At which strain along [001] under uniaxial stress does the transverse strain of VGa3 (Pm-3n) reach 0.384 %, within 0.040 %? We answer this with PET-OMat-S calculations in UPET. Keep in mind that runs can be done at -1.6, -0.8, +0.8 and +1.6 % and nowhere in between.

Start with +1.6 %: the result is -0.350 %. So far the result is too low. We know that a crystal that is stretched in one direction usually shrinks across it, so we move to +0.8 % and get -0.178 %. From the last two runs, a linear estimate puts the target at about -1.81 %. At -1.6 %, the nearest available setting, the result is 0.404 %. The result is within the tolerance, so no more runs are needed. The search took three runs.